At which strain along [001] under uniaxial stress does Ti2Ta2Co5Ni (P4mm) reach a density of 10.619 g/cm³, within 0.007 g/cm³? We determine this by PBEsol calculations with VASP 6.6.1. Each run must use one of the settings -2, -1, 0, +1 and +2 %. Other settings are not available.

We begin with +1 %, which yields 10.600 g/cm³. Known from physics: stretching a crystal usually lowers its density. With the current value too low, the search moves to −1 % and obtains 10.654 g/cm³. From a linear estimate through the two most recent runs, the target should lie at about +0.3 %. The next run is at 0 %, the nearest available setting, and gives 10.633 g/cm³. The target of 10.619 g/cm³ is enclosed by the results for 0 % and +1 %, two neighbouring settings, but the tolerance is met by neither. The nearer result belongs to 0 % and is 10.633 g/cm³. If one joins the two results by a straight line, it crosses the target at about +0.4 %.